## Finding the biaxial strain in the (001) plane at which YGa5Co (P4/mmm) reaches the wanted volume per atom

You want to know what biaxial strain in the (001) plane brings the volume per atom of YGa5Co (P4/mmm) to 18.095 Å³, give or take 0.080 Å³. I find out with PBE in GPAW. Keep in mind that the setup allows 0, +1.5, +3 and +4.5 % and nothing else.

At +4.5 %, the first run comes out at 18.605 Å³. At this point the result is too high, and stretching a crystal usually gives it more volume. That points to +3 %, and the run there gives 18.230 Å³. That is the right direction, but not yet far enough. At +1.5 %, further on, I get 17.855 Å³. Although 18.095 Å³ falls between the results for the neighbouring settings +1.5 % and +3 %, neither of them comes within the tolerance, so the search ends without a match. Of the two, +3 % comes closest with 18.230 Å³, and interpolating linearly between them puts the target near +2.5 %.